Crystals of two elements: selection by band gap

Among 11 crystals of two elements, a crystal is sought whose band gap is 2.312 eV, within 0.100 eV. Each candidate is calculated in turn with PBE+D3(BJ), using Quantum ESPRESSO. The structures used were those relaxed previously with r2SCAN, a separate method.

Each candidate's mean atomic mass is known beforehand and given in the table.

```json
[
  {"candidate": "B6P (R-3m)", "mean atomic mass (u)": 14},
  {"candidate": "SbO2 (C2/c)", "mean atomic mass (u)": 51},
  {"candidate": "InAu2 (P6_3/mmc)", "mean atomic mass (u)": 170},
  {"candidate": "Sb2O3 (P4_2/mcm)", "mean atomic mass (u)": 58},
  {"candidate": "CdP2 (P4_32_12)", "mean atomic mass (u)": 58},
  {"candidate": "InP (wurtzite)", "mean atomic mass (u)": 73},
  {"candidate": "Cd3Sb2 (Pn-3m)", "mean atomic mass (u)": 116},
  {"candidate": "GaAs (zinc blende)", "mean atomic mass (u)": 72},
  {"candidate": "ZnF2 (rutile)", "mean atomic mass (u)": 34},
  {"candidate": "AlN (zinc blende)", "mean atomic mass (u)": 20},
  {"candidate": "K3Sb (P6_3/mmc)", "mean atomic mass (u)": 60}
]
```

Earlier results for crystals of two elements show that those with a higher mean atomic mass mostly have a smaller band gap. This guides the choice of candidates.

First, ZnF2 is calculated, giving 3.567 eV.

The value lies above the target. The next candidate has a higher mean atomic mass: InP, at 73 u, which gives 0.641 eV.

A straight line through the last two results puts the target at a mean atomic mass of about 51 u. Of the candidates left, SbO2 comes nearest (51 u), and it gives 2.350 eV.

This matches the target of 2.312 eV within the tolerance, so the search is complete.